The target is a volume per atom of 10.28 Å³, within 0.20 Å³. The candidates are 9 crystals that contain titanium. One candidate at a time is calculated with PBEsol in VASP 6.6.1.

Already known for all candidates is the mean atomic mass. It appears in the table.

| candidate | mean atomic mass (u) |
|---|---|
| Ti3SnO8 (R-3) | 33 |
| TiAu2 (I4/mmm) | 147 |
| Ti3Mn (Cu3Au type) | 50 |
| ZrTiSi2O8 (I-4m2) | 27 |
| TiNb2CN2 (P-6m2) | 46 |
| Ti3Pt3Si2Ge (P-6) | 95 |
| TiSeS (I2_12_12_1) | 53 |
| HfTi2SiO8 (Pmmm) | 36 |
| TiRePb2O6 (Fm-3m) | 74 |

This search draws on earlier results for crystals that contain titanium. In those, the volume per atom was mostly larger when the mean atomic mass was higher. The next candidate is chosen accordingly.

The calculation for Ti3SnO8 comes first. Its volume per atom is 9.90 Å³. The value is too low. The search moves to a higher mean atomic mass. For HfTi2SiO8, with 36 u, the result is 10.34 Å³. The crystal matches the target within the tolerance. No further candidates are needed.